Finding the biaxial strain in the (0001) plane at which ScAlGaInO6 (R3) reaches a given volume per atom

In this exercise we look for the biaxial strain in the (0001) plane at which ScAlGaInO6 (R3) has a volume per atom of 10.2 Å³, within 0.1 Å³. The calculations are done with PBEsol in VASP. We are restricted to the settings -3, -1.5, 0, +1.5 and +3 %, and no other runs can be performed.

Our first run is made at −1.5 %, and it gives 10.4 Å³.
So far the value is too high. Since stretching a crystal usually gives it more volume, the next setting should lie on the side that corrects this, and we therefore try −3 %, which gives 10.2 Å³.
The result lies within the tolerance, and the search for 10.2 Å³ is complete after two runs.